# Crystals of space group P6_3/mmc: selection by minimum direct gap

Among 9 crystals of space group P6_3/mmc, a crystal is sought whose minimum direct gap is 2.40 eV, within 0.10 eV. Each candidate is calculated in turn with HISS, using the unnamed code. The structures used were those relaxed previously with r2SCAN, a separate method. The following table lists the mean atomic mass of each candidate, which is already known.

| candidate | mean atomic mass (u) |
|---|---|
| LiTaO2 | 55 |
| GaInS3 | 56 |
| AlAgO2 | 42 |
| YNbN2 | 52 |
| GaInO3 | 47 |
| ZnMoN2 | 47 |
| NaTaO2 | 59 |
| KTaO2 | 63 |
| LiO | 11 |

Within crystals of space group P6_3/mmc, earlier data show that crystals with a higher mean atomic mass mostly have a smaller minimum direct gap. This is used to direct the search. The calculation for LiO, the first candidate, gives a minimum direct gap of 5.64 eV. Since the result is too high, AlAgO2 is chosen next for its higher mean atomic mass of 42 u. The result is 4.78 eV. This is too high, so a crystal with a higher mean atomic mass is taken next: KTaO2, whose mean atomic mass is 63 u. It gives 2.47 eV. This lies within the tolerance of the target, and the crystal is the one looked for. The search ends after three runs.